To determine the strain along [001] under uniaxial stress that gives MnFe4Co3 (Pm) a mean nearest-neighbour distance of 2.3876 Å (within 0.0010 Å), I performed calculations with PBEsol in VASP 6.6.1. The available data are limited to the settings -1.5, -1, -0.5 and 0 %.

I started the search at 0 %, where the value comes out as 2.4146 Å. The value so far is too high. Since stretching a crystal usually moves its atoms apart, I move to -0.5 %, which gives 2.4112 Å.

I continued in the same direction, to -1 %, since the previous step had not gone far enough. The result there is 2.3993 Å. On a linear estimate from the last two runs, the target lies at about -1.49 %. The next run was therefore at -1.5 %, which is as close as the settings allow, and it gives 2.3873 Å. With this result inside the tolerance, no further runs are needed. The search took four runs.